### Finding the pressure that gives W (bcc) a chosen mean nearest-neighbour distance

This page records a search for the pressure at which the mean nearest-neighbour distance of W (bcc) comes to 2.698 Å, with a tolerance of 0.002 Å. All runs use PET-OMAD-S in UPET. The set of possible runs is fixed: 0, 4, 8, 12 and 16 GPa.

Starting at 16 GPa, the result is 2.688 Å. As pressure usually brings the atoms closer together, and the result so far is too low, 8 GPa is tried next. It yields 2.709 Å. Drawing a straight line through the last two results puts the target at roughly 12.2 GPa. We therefore run at 12 GPa, the closest setting available, and get 2.698 Å. That is within the tolerance, and the search is complete.

Here is the full list of runs from this section, in the order they were run.

| pressure (GPa) | mean nearest-neighbour distance (Å) |
|---|---|
| 16 | 2.688 |
| 8 | 2.709 |
| 12 | 2.698 |